**Lattice parameter a of GaP (zinc blende) as a function of share of Ga replaced by In**

Using Quantum ESPRESSO with PBEsol, we search for the share of Ga replaced by In that brings the lattice parameter a of GaP (zinc blende) to 5.7544 Å within 0.0200 Å. The accessible settings are restricted to 0, 25, 50, 75 and 100 %.

The first run, at 25 %, gives 5.5466 Å. This is too low, and one run does not show the direction, so a second run follows at 50 %. It gives 5.6548 Å.

From a straight line through the last two points, the target lies near 73 %. The run at 75 %, closest to it, yields 5.7615 Å. This is within tolerance of the target, and no further runs are needed.